The following question is considered: at which pressure is a lattice parameter a of 3.69 Å obtained for ReO3 (ReO3 type), within 0.01 Å? It is answered by calculations with revPBE in GPAW. The settings open to calculation are restricted to 0, 5, 10, 15 and 20 GPa.

The search is begun at 0 GPa, where 3.79 Å is obtained. Because the current result is too high and pressure usually shortens the lattice parameters, the search proceeds to 5 GPa. The value found there is 3.76 Å. From a straight line through the two most recent results, the target is expected at about 16.7 GPa. At 15 GPa, the closest setting available, 3.71 Å is obtained. A linear estimate from the last two runs places the target at about 19.0 GPa. The run is therefore made at 20 GPa, the nearest available setting, and yields 3.69 Å. The deviation from the target of 3.69 Å is within the tolerance, so the search stops here, after four runs in all.